### Searching crystals that contain hafnium for a target band gap

One at a time, candidates from 12 crystals that contain hafnium are calculated with PBEsol in GPAW until one shows a band gap of 1.956 eV, within 0.200 eV. Before these calculations, the structures were relaxed with LDA.

The mean atomic mass of each candidate is already known and is listed below.

```
candidate           mean atomic mass (u)
HfSiO4 (I4_1/amd)                   45.1
Y2HfSiO7 (Cm)                       45.1
SrHfGa10Fe2 (Pmmm)                  76.8
HfSi2N4 (R3m)                       41.5
HfTi3N4 (Pm-3m)                     47.3
ZrHfGe2O6 (P4/mmm)                  51.1
Hf3SnO8 (Pmm2)                      65.2
HfTi3Si4 (Pm)                       54.3
Sr2HfTiO6 (I4/m)                    49.8
HfSnS3 (Pnma)                       78.7
HfN (rock salt)                     96.2
Mg2HfGeO6 (R3)                      39.6
```

Since earlier results for crystals that contain hafnium mostly pair a higher mean atomic mass with a smaller band gap, the candidates are chosen accordingly.

The calculation for the first candidate, ZrHfGe2O6, yields 1.419 eV. Too low a result calls for a lower mean atomic mass. The choice falls on HfSiO4, whose mean atomic mass is 45.1 u, and it gives 5.473 eV. By a linear estimate, a mean atomic mass of about 50.3 u should meet the target. Among the remaining crystals, Sr2HfTiO6 lies nearest with 49.8 u. Its result is 2.842 eV. Across three runs, the search narrowed the mean atomic mass of the wanted crystal to the interval from 49.8 u to 51.1 u, as the results and the guiding rule require. The candidate list holds no untried crystal in that interval, and the search ends without a result. The closest value obtained was that of ZrHfGe2O6, 1.419 eV.